Worked example: which shear strain between [001] and [010] yields the wanted mean nearest-neighbour distance for WMo2N3 (C2/m)

We want the shear strain between [001] and [010] at which WMo2N3 (C2/m) has a mean nearest-neighbour distance of 2.141 Å. A deviation of up to 0.002 Å is acceptable. The calculations use MACE-MPA-0 in MACE. The calculations are limited to the settings 0, +2.25, +4.5 and +6.75 %.

The first run is at +6.75 %. It gives 2.126 Å. A first result below the target at the outermost setting leaves only one direction open. The search therefore turns to +2.25 % and finds 2.157 Å. We draw a straight line through the last two results. It meets the target near +4.6 %. We run at +4.5 %, the closest setting, and get 2.141 Å. The value matches the target within the tolerance. The search is complete after three runs.

The table below lists all runs described above. They appear in the order in which they were made.

```
strain (%)  mean nearest-neighbour distance (Å)
6.75                                      2.126
2.25                                      2.157
4.5                                       2.141
```